### Finding the share of Ge replaced by Si that gives Ge3Sn (P3m1) a desired lattice parameter c

The aim here is to find the share of Ge replaced by Si at which Ge3Sn (P3m1) has a lattice parameter c of 6.78 Å to within 0.01 Å. We address this with r2SCAN in GPAW 26.7.0. Runs are available at 0, 11.1, 55.6, 88.9 and 100 % and at no other settings.

At 88.9 %, the starting point, the result is 6.71 Å. Since the result is too low and one run alone does not show the direction, a second run followed at 100 %. It yields 6.69 Å.

A straight line through the last two runs reaches the target at about 50 %. The nearest available setting is 55.6 %, which gives 6.77 Å. This is close enough to 6.78 Å to satisfy the tolerance, and the search stops at this point.